## Which thickness of a film with (110) faces gives FeSi2 (fluorite) the wanted density of states near the Fermi level

Finding the thickness of a film with (110) faces at which the density of states near the Fermi level of FeSi2 (fluorite) is 0.699 states/eV per atom, within 0.007 states/eV per atom, took several LDA calculations in SIESTA 5.4.2, which I describe below. Runs are possible only at 3.8, 5.7, 7.6 and 9.4 Å, so that is the set of settings to choose from.

My starting point was 3.8 Å, and the result there was 0.547 states/eV per atom.

Since the starting run sat at the extreme end of the range and its result was already too low, the search could only move the other way. I tried 7.6 Å next and got 0.699 states/eV per atom.

Since this lies within the tolerance, the search was complete after two runs.